Identifying a crystal with a prescribed effective electron mass among crystals of space group Cm that contain arsenic

We searched among 9 crystals of space group Cm that contain arsenic for one with an effective electron mass of 0.296 mₑ, within 0.009 mₑ, calculating the effective electron mass with LAK in VASP 6.6.1 for one candidate at a time. All calculations were performed on structures that had previously been relaxed with r2SCAN. The following table gives, for each candidate, the minimum direct gap known from earlier calculations.

| candidate | minimum direct gap (eV) |
|---|---|
| AlGa2BAs4 | 1.178 |
| AlIn5As6 | 0.866 |
| AlGaSbAs | 0.535 |
| Ga5SbAs3P | 1.174 |
| GaAlAs2 | 1.815 |
| Al2InBAs4 | 0.472 |
| AlGaIn2Sb2As2 | 0.585 |
| Sc4AsN3 | 1.909 |
| In5SbAs3P | 0.429 |

The choice of candidates was guided by earlier results for crystals of space group Cm that contain arsenic, in which a larger minimum direct gap mostly goes together with a larger effective electron mass.

For the first candidate, AlGaSbAs, we obtain an effective electron mass of 0.100 mₑ. The value falls short of the target, and we therefore selected AlIn5As6, whose minimum direct gap of 0.866 eV is larger. Its calculation gives 0.059 mₑ. Contrary to the rule of thumb, the result for AlIn5As6 moved away from the target, indicating that the minimum direct gap is not the sole factor, and the search continued with the remaining candidates. As the value lies below the target, the search continued with AlGa2BAs4, which has a larger minimum direct gap of 1.178 eV and gives 0.293 mₑ. AlGa2BAs4 meets the target with 0.293 mₑ, after three runs in total.